The question here is which pressure brings the volume per atom of SiGeO4 (P6_3mc) to 18.11 Å³, with a tolerance of 0.10 Å³. The runs were done with rigid-ion Morse in LAMMPS. Runs are possible only at the following settings: 0, 5, 10 and 20 GPa.

We start at 0 GPa and obtain 18.86 Å³.

Because pressure lowers the volume per atom, a value that is too high calls for 10 GPa next. This run gives 17.59 Å³.

A straight line through the last two runs reaches the target at about 5.9 GPa. The nearest available setting is 5 GPa, which gives 18.17 Å³.

That is close enough to the target of 18.11 Å³, and the search stops.